# Searching crystals that contain sulfur for a target formation energy

This search looks among 14 crystals that contain sulfur for one whose formation energy equals −0.99 eV/atom, within 0.05 eV/atom. Candidates are calculated one after the other with PET-OMat-S in UPET. For all candidates, the mean atomic mass is available before the search begins. The values are as follows.

| candidate | mean atomic mass (u) |
|---|---|
| Sc4Se3S (Pm-3m) | 56.10 |
| CdCu2SiS4 (Aem2) | 49.48 |
| Mg6Se5S (P3m1) | 47.73 |
| Sn3SeS2 (I4/mmm) | 83.20 |
| Hg5TeSeS3 (R3m) | 130.57 |
| ScAlCdTe2S2 (C2) | 71.95 |
| In2CS (R3m) | 68.43 |
| Mg3ZnBe2Cd2S8 (P2) | 39.85 |
| TiSnS4 (Imma) | 49.14 |
| Mg2Pb3Se2S3 (R3m) | 92.43 |
| CoSbS (Pmn2_1) | 70.92 |
| Mg3Be3Cd2S8 (Cmm2) | 36.33 |
| Pb5Se2S3 (R-3m) | 129.01 |
| Cd2Pb3Se2S3 (R3m) | 110.05 |

Previous results for crystals that contain sulfur point to a common trend, in which candidates with a higher mean atomic mass mostly have a higher formation energy. This trend is used to pick the next candidate.

1. For the first candidate, CdCu2SiS4, the calculation gives −0.40 eV/atom.
2. The last result exceeds the target, so Mg3ZnBe2Cd2S8 is calculated next, with a lower mean atomic mass of 39.85 u. It gives −1.02 eV/atom.

The search is complete after two runs, because this crystal matches the target within the tolerance.